Finding the biaxial strain in the (0001) plane that gives AlIn3Cd2O8 (R-3m) a chosen band gap

Using LDA in CP2K 2026.2, I searched for the biaxial strain in the (0001) plane at which AlIn3Cd2O8 (R-3m) has a band gap of 0.774 eV, with a tolerance of 0.020 eV. Before these calculations, the structures were relaxed using a different method, PBE. For this part of the report, the only settings that could be modelled were 0, +1.2, +2.4 and +3.6 %.

The search began with a run at 0 %, giving 0.895 eV. The first run used the setting at one end of the available range, and the value it gave was too high. This meant that only the settings on one side of it were left to try, so the next run used +1.2 %, which gave 0.812 eV. Moving in the same direction but further, to +3.6 %, gives 0.619 eV. Since the target falls between the values at +1.2 % and +3.6 %, I tried +2.4 %, which lies between them, and it gives 0.719 eV. The search found no setting within the tolerance. The results for +1.2 % and +2.4 %, which are neighbours, lie on either side of the target of 0.774 eV. Of these, +1.2 % is closer, with 0.812 eV. By linear interpolation, the target would be reached at about +1.7 %.